Matching a wanted maximum zone-centre phonon frequency without LO shift within crystals that contain tin: a computational search

Which of 11 crystals that contain tin has a maximum zone-centre phonon frequency without LO shift of 733 cm⁻¹, within 20 cm⁻¹? We calculate the maximum zone-centre phonon frequency without LO shift one candidate at a time with SevenNet-l3i5 in SevenNet.

For each candidate, the bulk modulus is already known from earlier calculations:

| candidate | bulk modulus (GPa) |
|---|---|
| SiSn3O8 (C2) | 104.87 |
| La2TiSnO6 (R-3) | 90.60 |
| CoCuSn8 (C222) | 52.54 |
| AlCu6Sn (Pmm2) | 124.72 |
| SrHf2SnO6 (P4/mmm) | 164.18 |
| MgAl4SnO8 (C2/m) | 162.93 |
| Si2GeSnO8 (P2/m) | 228.61 |
| Ge2SnS3 (P-3m1) | 58.75 |
| ZnSnO3 (C2/m) | 72.27 |
| HfGeSn2O8 (Pm) | 152.92 |
| LiAlSn2O6 (R3) | 142.67 |

We are guided by a trend from earlier results for crystals that contain tin: a higher bulk modulus mostly comes with a higher maximum zone-centre phonon frequency without LO shift.

ZnSnO3 comes first, and its maximum zone-centre phonon frequency without LO shift is 648 cm⁻¹. The value is too low, and La2TiSnO6, having a higher bulk modulus of 90.60 GPa, is therefore examined. It gives 604 cm⁻¹. For La2TiSnO6, the value went the wrong way despite its bulk modulus, which shows that other factors matter too. The search goes on. Since the value falls short, we try AlCu6Sn, whose bulk modulus is higher at 124.72 GPa. It gives 279 cm⁻¹. The result for AlCu6Sn breaks the rule of thumb, a reminder that the bulk modulus is not the only factor. The search continues. Since the value falls short, we try Si2GeSnO8, whose bulk modulus is higher at 228.61 GPa. It gives 881 cm⁻¹. The value is above the target. The next candidate should have a lower bulk modulus. SrHf2SnO6 has 164.18 GPa, and it gives 729 cm⁻¹. This crystal is the one we were looking for, and the search ends here after five runs.